# Locating the strain along [0001] under uniaxial stress at which CoIr2Ru3 (P-3m1) reached the desired uniaxial stress

The search concerned CoIr2Ru3 (P-3m1): at which strain along [0001] under uniaxial stress would its uniaxial stress be −8.0 GPa, within 0.8 GPa? It was carried out with PET-OMat-S in UPET 0.3.1. No settings other than -1.5, -0.75, +0.75 and +1.5 % could be used for the runs.

The first run, at +0.75 %, gave 3.8 GPa. Because more stretching needs more tensile stress, and the value up to this point was too high, −1.5 % was taken as the next setting. It yielded −8.2 GPa. The result was therefore close enough to the target of −8.0 GPa, and no further runs were made. Interpolating between the runs, exactly −8.0 GPa would have been reached at about −1.463 %.